## Finding the biaxial strain in the (001) plane at which NbVO4 (Pmmm) reaches a target volume per atom

At which biaxial strain in the (001) plane does the volume per atom of NbVO4 (Pmmm) reach 11.659 Å³, within 0.010 Å³? We answer this with SevenNet-l3i5 calculations in SevenNet 0.13.0. The choice is limited to 0, +0.5, +1 and +1.5 %. A run at a setting in between is not possible.

We begin with +1 % and obtain 11.815 Å³. From physics we know that stretching a crystal usually gives it more volume. The current value is too high, so we move to +0.5 %. The result is 11.733 Å³. A linear estimate puts the target at about +0.05 %. We choose the nearest setting, 0 %. The run gives 11.652 Å³. This is close enough to 11.659 Å³. The search ends after three runs.